# Finding a crystal with a chosen minimum direct gap among crystals that contain oxygen

The question is which of 10 crystals that contain oxygen has a minimum direct gap of 1.947 eV, within 0.100 eV. The minimum direct gap is calculated with r2SCAN in VASP, one candidate at a time.

For each candidate, the formation energy is known from earlier work. The table lists them.

```
candidate,formation energy (eV/atom)
Sc2Si2O7 (Fd-3m),-3.41
BaPdO3 (P6_3/mmc),-1.69
LuTaO4 (Pc),-3.52
KSiAsO (R3m),-0.68
ScGaO3 (C2/m),-2.91
AlAgO2 (P6_3/mmc),-2.23
CaTiO3 (Cmcm),-3.48
ZnSiO3 (Imm2),-2.32
NaCuO2 (Cmcm),-1.17
Si3Sn2O10 (Imm2),-2.35
```

Earlier results for crystals that contain oxygen show that those with a higher formation energy mostly have a smaller minimum direct gap. That is a useful guide when choosing the next candidate. I started with ScGaO3, which gives 4.629 eV. The result is above the target, so I moved to a crystal with a higher formation energy, namely KSiAsO (-0.68 eV/atom). That gives 0.944 eV. Fitting a straight line to the last two results gives a formation energy of about -1.29 eV/atom. The remaining candidate closest to that is NaCuO2 (-1.17 eV/atom), and it comes out at 1.148 eV. That is too low, so the next candidate should have a lower formation energy: BaPdO3, with -1.69 eV/atom. It gives 2.014 eV. So this crystal is the one, found after four runs.